At which biaxial strain in the (001) plane does the band gap of Ta3NbO10 (Pm) reach 1.85 eV, within 0.02 eV? Calculations with LDA in VASP 6.6.1 answer this. Only the values -1.6, -0.8, 0, +0.8 and +1.6 % can be sampled in the calculations.

We start at 0 %. The result is 1.94 eV.

The result is above the target. A single run cannot show the direction, so the next run is at -1.6 %. It gives 1.70 eV.

A linear estimate from the last two runs puts the target near -0.60 %. The closest setting is -0.8 %. It gives 1.84 eV.

This is within the tolerance of the target. The search ends here.